**Lattice parameter c of Sr2RhO4 (I4/mmm) as a function of pressure**

The aim is to find the pressure at which the lattice parameter c of Sr2RhO4 (I4/mmm) reaches 12.3977 Å, within 0.0200 Å. This is determined with PBEsol calculations in VASP. Runs are available at 0, 5, 10 and 20 GPa and at no intermediate or further settings.

At 0 GPa, the first calculation gives 12.5577 Å.

It is known that pressure usually shortens the lattice parameters. With the current value too high, this points to 5 GPa as the next setting. The run gave 12.4046 Å.

This is sufficiently close to the target of 12.3977 Å, so the search ends after two runs.